**Candidates for a target effective electron mass among crystals of space group Pmm2**

Among 8 crystals of space group Pmm2, a crystal with an effective electron mass of 0.397 mₑ ± 0.020 mₑ is sought. Candidates are calculated one by one with PBE in GPAW 26.7.0.

The candidates and their band gap, taken from earlier calculations:

```
candidate  band gap (eV)
NaLaZr2O6            3.5
Ga3AlAs4             0.5
Ca2MgCdF8            4.8
NaYSO                1.9
Al3AsP2              1.3
Cd8Te6SeS            0.5
Mg2ScTaO6            2.6
RbLuTeSe             1.7
```

In earlier results for crystals of space group Pmm2, band gap and effective electron mass mostly rise together, with a larger band gap corresponding to a larger effective electron mass. Candidates are chosen accordingly.

The search begins with Ga3AlAs4, for which the calculated effective electron mass is 0.034 mₑ. Too low. Moving to a larger band gap, Mg2ScTaO6 (2.6 eV) is calculated next and gives 0.478 mₑ. Linear estimate from the last two points: target at a band gap of about 2.2 eV. Closest remaining candidate: NaYSO, at 1.9 eV. Result: 0.461 mₑ. The result is too high. RbLuTeSe, with a smaller band gap of 1.7 eV, follows and gives 0.398 mₑ. With 0.398 mₑ, RbLuTeSe lies within the tolerance. The search ends after four runs.